# Which of the crystals that contain gallium has the wanted band gap

The search covers 11 crystals that contain gallium, looking for a band gap of 0.486 eV give or take 0.080 eV. Each candidate is calculated in turn, with PBEsol+D3(BJ) in GPAW. The structures used here were relaxed in advance at the PBE level. Known in advance for every candidate is its mean atomic mass, given here.

| candidate | structure | mean atomic mass (u) |
|---|---|---|
| GaInN2 | Pmc2_1 | 53.14 |
| GaInN2 | Pna2_1 | 53.14 |
| Ga4As3F3 | C2 | 56.07 |
| AlGaIn2S6 | R3 | 51.87 |
| NaGaSi2O6 | C2/c | 24.49 |
| Al2Ga2Sb3As | Fmm2 | 79.20 |
| Ga7InAs7P | Cm | 72.39 |
| GaP | zinc blende | 50.35 |
| Ga2InN3 | P6_3mc | 49.38 |
| Al2Ga3As3P2 | Imm2 | 54.98 |
| MgGa4CdO8 | F-43m | 38.83 |

Among crystals that contain gallium, a higher mean atomic mass has mostly gone with a smaller band gap in earlier results. The search uses this as a guide, within crystals that contain gallium.

1. For Al2Ga2Sb3As, the first candidate, the band gap is 0.267 eV.
2. Too low. The next candidate should have a lower mean atomic mass, so Ga7InAs7P (72.39 u) is tried. It gives 0.000 eV.
3. Ga7InAs7P does not follow the guide: its result is further off. Mean atomic mass alone does not decide the matter, and the search continues. Since the value is too low, Ga4As3F3 is chosen for its lower mean atomic mass of 56.07 u. Its result is 0.000 eV.
4. That is too low, so next comes a crystal with a lower mean atomic mass: Ga2InN3, at 49.38 u. It gives 0.439 eV.

This is the crystal that was looked for, so the search ends here.